The biaxial strain in its plane at which the band gap of Sb2Te3 (single layer) equals 0.53 eV within 0.03 eV is sought. Calculations are carried out with PBEsol in GPAW 26.7.0. Runs are possible at the following settings only: 0, +1.5, +3 and +6 %.

A first calculation at +3 % yields 0.40 eV. This value is below the target. Since the direction of the required change cannot be inferred from a single run, a second run is made at 0 %, which gives 0.68 eV. A straight line through the last two runs reaches the target at about +1.6 %. The nearest available setting, +1.5 %, is used next and gives 0.53 eV. This is within the tolerance around the target of 0.53 eV, and the search is ended after three runs.